The search covered 13 crystals that contain tin, and the aim was a maximum zone-centre phonon frequency without LO shift of 299.5 cm⁻¹, within 30.0 cm⁻¹. The maximum zone-centre phonon frequency without LO shift was obtained for each candidate in turn with PBEsol in the unnamed plane-wave code.

The mean atomic mass of each candidate was already known and is listed in the following table.

| candidate | structure | mean atomic mass (u) |
|---|---|---|
| Cd2GeSnO6 | R3 | 51 |
| HgSnPb2Te4 | P4/mmm | 156 |
| RhSn | NiAs type | 111 |
| Si7SnC8 | P3m1 | 26 |
| CdSnAsP | I2_12_12_1 | 84 |
| SnAs | rock salt | 97 |
| SiSnC2 | P3m1 | 43 |
| InPd4Sn2Sb | I4/mmm | 112 |
| Na2La2Sn3O10 | I4/mmm | 49 |
| Ni3AuSn2 | P6/mmm | 102 |
| CdSn5Se6 | C2/m | 98 |
| La2SnPbO6 | R-3 | 70 |
| Cu2AgSn | F-43m | 88 |

Among crystals that contain tin, a higher mean atomic mass had mostly gone with a lower maximum zone-centre phonon frequency without LO shift in earlier results. The choice of candidates followed this trend.

The first crystal calculated was HgSnPb2Te4. Its maximum zone-centre phonon frequency without LO shift came out at 116.2 cm⁻¹. The result fell short of the target, and a candidate with a lower mean atomic mass was chosen, InPd4Sn2Sb at 112 u. This gave 167.9 cm⁻¹. As the value was below the target, SnAs was calculated next, having a lower mean atomic mass, 97 u. It gave 96.6 cm⁻¹. Contrary to the rule of thumb, SnAs gave a value further from the target. The mean atomic mass was thus not the only factor, and the search continued. Since the result was too low, the search moved to La2SnPbO6, a crystal with a lower mean atomic mass of 70 u. Its value was 588.5 cm⁻¹. Since the result was too high, the search moved to Cu2AgSn, a crystal with a higher mean atomic mass of 88 u. Its value was 164.7 cm⁻¹. A straight line through the last two results put the target at a mean atomic mass of about 82 u. Of the candidates left, CdSnAsP came nearest, at 84 u, and it gave 317.5 cm⁻¹. This crystal was therefore the one sought, and the search ended after six runs.